**Finding a crystal with a chosen band gap among crystals that contain gallium**

Our search covers 11 crystals that contain gallium. The target is a band gap of 0.57 eV with a tolerance of 0.08 eV. Each step is one calculation with LDA in SIESTA 5.4.2. We start from values found in earlier calculations. The following table gives the mean nearest-neighbour distance for each candidate.

| candidate | mean nearest-neighbour distance (Å) |
|---|---|
| TiGaSb (Fdd2) | 2.717 |
| Ca3Ga2Cl2O5 (I4/mmm) | 2.184 |
| Ga3P2N (Cmc2_1) | 2.086 |
| Ga2In3As4P (Imm2) | 2.519 |
| Sc2GaInS6 (R3) | 2.467 |
| Ga2Sb3AsN4 (Imm2) | 2.101 |
| Ga2CS (P3m1) | 2.054 |
| Al2Ga2As3P (Pm) | 2.401 |
| GaIn2N3 (P-3m1) | 2.226 |
| ScGaN2 (P-4m2) | 1.994 |
| GaSb (P4/nmm) | 2.990 |

Among crystals that contain gallium, a larger mean nearest-neighbour distance has mostly gone with a smaller band gap in earlier results. This helps us decide which candidate to try.

We begin with Al2Ga2As3P. Its band gap comes out as 1.30 eV. We are above the target, so the next crystal should have a larger mean nearest-neighbour distance. TiGaSb fits, with 2.717 Å, and gives 0.00 eV. Drawing a straight line through the last two results, we expect the target near a mean nearest-neighbour distance of 2.578 Å. The closest remaining candidate is Ga2In3As4P at 2.519 Å, and it gives 0.00 eV. The result falls short of the target. So we look for a smaller mean nearest-neighbour distance and take Sc2GaInS6, with 2.467 Å. Its result is 0.76 eV. The search ends here without a match. Judging by the results so far and the rule that guided the search, the wanted crystal should have a mean nearest-neighbour distance between 2.467 Å and 2.519 Å. None of the untried candidates falls in that range. The closest result came from Sc2GaInS6, at 0.76 eV.